We searched for the biaxial strain in the (10-10) plane that gave NiPd (WC type) a density of 10.23 g/cm³, within 0.01 g/cm³. The calculations used CHGNet 0.3.0 in the chgnet package. The answer had to come from runs at -1.5, -0.75, 0, +0.75 and +1.5 %. Those were the only settings allowed.

We started at 0 %. The result was 10.25 g/cm³.

The current value was too high. The next step followed from the fact that stretching a crystal usually lowers its density. We chose +1.5 %. It gave 10.12 g/cm³.

One result at 0 % was on one side and one at +1.5 % on the other. We ran at +0.75 %, between them, and got 10.19 g/cm³.

The search ended without a match. 0 % and +0.75 % sat next to each other, and the target of 10.23 g/cm³ lay between their results. Both missed the tolerance. 0 % was closer and gave 10.25 g/cm³. Straight-line interpolation placed the target near +0.25 %.

The table shows each run in turn, from the first to the last.

| strain (%) | density (g/cm³) |
|---|---|
| 0 | 10.25 |
| 1.5 | 10.12 |
| 0.75 | 10.19 |